For Mg3CuO4 (Pm-3m), which biaxial strain in the (001) plane gives a density of 4.44 g/cm³, to within 0.01 g/cm³? Calculations with PBEsol, run in GPAW, will tell us. Calculations can only be run at the following settings: -1, -0.5, 0, +0.5 and +1 %.

We start at −0.5 %, which gives 4.50 g/cm³.

Our value is too high. It is known that stretching a crystal usually lowers its density, so the search continues with +0.5 %. This gives 4.44 g/cm³.

The target of 4.44 g/cm³ is met within the tolerance, and the search ends here.